The search covers 9 crystals that contain nitrogen. The goal is a band gap of 2.504 eV, within 0.100 eV. One by one, candidates get an rVV10 calculation in VASP. The structures themselves were not relaxed here. That was done before, with PBEsol.

For each candidate, the table shows its known mean atomic mass.

```
candidate  structure  mean atomic mass (u)
Mg2SiSnN4         Pc                    31
Sc5AlN6         P2/m                    28
Zr4CN3          C2/m                    52
SiGe5N8           Pm                    36
TiMo5N6         C2/m                    51
NbN          WC type                    53
Mg2SiGeN4         Pc                    26
AlIn2AsN2         Pm                    60
B2PN           I-42d                    17
```

For crystals that contain nitrogen, earlier results point one way. When the mean atomic mass is higher, the band gap is mostly smaller. That helps decide which candidate to try.

The search begins with Mg2SiSnN4. The calculation gives 2.236 eV.

To bring the value up, we need a lower mean atomic mass. Sc5AlN6 has 28 u and gives 0.146 eV.

Sc5AlN6 breaks the rule of thumb. Its result is further from the target. Other things besides the mean atomic mass matter. The search continues. To bring the value up, we need a lower mean atomic mass. B2PN has 17 u and gives 2.506 eV.

That matches the target of 2.504 eV. The search ends here, after three runs.